Aim of this experiment: find, among 13 films that contain gallium, one with an ionisation energy of 4.88 eV (tolerance 0.03 eV). Method: PBEsol in VASP 6.6.1, one candidate after the other. The following table gives, for each candidate, the mean nearest-neighbour distance as found in earlier calculations.

```
candidate,crystal structure,film,mean nearest-neighbour distance (Å)
GaIn4As5(11-20),R3m,6.4 Å,2.5751
GaIn2As2P(010),Imm2,4.2 Å,2.4679
Al2Ga2InP5(100),Imm2,3.9 Å,2.3117
Ga3Sb2As(100),I-4m2,4.2 Å,2.5143
GaIn3N4(010),Cm,8.6 Å,2.0147
GaIn2Sb3(11-20),P3m1,6.8 Å,2.7378
Al2Ga3As5(100),I-4m2,4.0 Å,2.3988
Al3Ga2Sb5(100),Imm2,4.4 Å,2.6141
Ga2BiSb(110),–,"9 Å, Bi at the surface",2.6532
Ga5In3As2N10(11-20),–,"8 Å, As at the surface",1.9414
Al2Ga3SbAs4(11-20),R3m,8.2 Å,2.4646
GaInAs2(100),Pmn2_1,16.5 Å,2.4876
AgGaS2(110),I-42d,16.0 Å,2.3134
```

To guide the choice, we rely on a trend seen in earlier results for films that contain gallium: where the mean nearest-neighbour distance is larger, the ionisation energy is mostly lower. For Ga2BiSb(110), the first candidate, the ionisation energy is 4.07 eV. Too low. The next candidate should have a smaller mean nearest-neighbour distance, so we take Al2Ga2InP5(100), whose mean nearest-neighbour distance is 2.3117 Å. Result: 5.47 eV. Linear estimate from the last two points: a mean nearest-neighbour distance of about 2.4556 Å. The closest remaining candidate is Al2Ga3SbAs4(11-20), at 2.4646 Å, and it yields 5.00 eV. The last two results, on a straight line, point to a mean nearest-neighbour distance of roughly 2.5036 Å. Among those left, Ga3Sb2As(100) is closest (2.5143 Å). Result: 4.82 eV. A straight line through the two latest points gives a mean nearest-neighbour distance of about 2.4977 Å. The nearest candidate left is GaInAs2(100) (2.4876 Å), which gives 4.89 eV. This value matches the target of 4.88 eV, so the crystal is the one sought, and we stop here.